Which of 9 crystals of space group P3m1 that contain ruthenium has a degree of spin polarisation near the Fermi level of 19.7 %, within 0.7 %? The degree of spin polarisation near the Fermi level is calculated for one candidate at a time, with PBEsol in GPAW.

The table below gives the mean atomic mass of each candidate, which is already known.

| candidate | mean atomic mass (u) |
|---|---|
| Co2RhRu | 80.46 |
| Co3Ru2W | 93.80 |
| Co3Rh3Ru2 | 85.96 |
| Co5Ru3 | 74.73 |
| Co3Ru2Mo | 79.15 |
| CoNiRu | 72.90 |
| NbCo3Ru2 | 78.64 |
| MnCoRu2Ge2 | 76.88 |
| TaCo3Ru2 | 93.31 |

Among crystals of space group P3m1 that contain ruthenium, a higher mean atomic mass mostly goes with a lower degree of spin polarisation near the Fermi level. This follows from earlier results and guides the search. The search begins with TaCo3Ru2. Its degree of spin polarisation near the Fermi level is 4.6 %. This is too low, so the next candidate has a lower mean atomic mass: Co3Rh3Ru2, with 85.96 u. It gives 20.2 %. This matches the target of 19.7 %. The search stops with this crystal.